The target is a formation energy of -0.41 eV/atom, with a tolerance of 0.10 eV/atom, among 9 crystals of space group C2/m. Each candidate is calculated in turn with PBE in GPAW. For each candidate, the volume per atom is already known from earlier calculations:

```
candidate   volume per atom (Å³)
Ti4NbN5                    9.840
GaAuTe2                   24.887
NbWSi4                    14.238
Ta3Te4                    23.907
Hf2TiWO8                  12.070
CoGe                      13.422
Sr2ZrSnO6                 13.893
SiGe4                     23.165
GeSnSb4Te8                31.098
```

For crystals of space group C2/m, earlier results suggest that the formation energy is mostly higher where the volume per atom is larger. Candidates are chosen with this in mind. The search begins with Ti4NbN5, which gives -1.56 eV/atom. The result falls short of the target. Moving to a larger volume per atom, the next candidate is NbWSi4 (14.238 Å³), which gives -0.41 eV/atom. The search ends here, since this crystal meets the target of -0.41 eV/atom.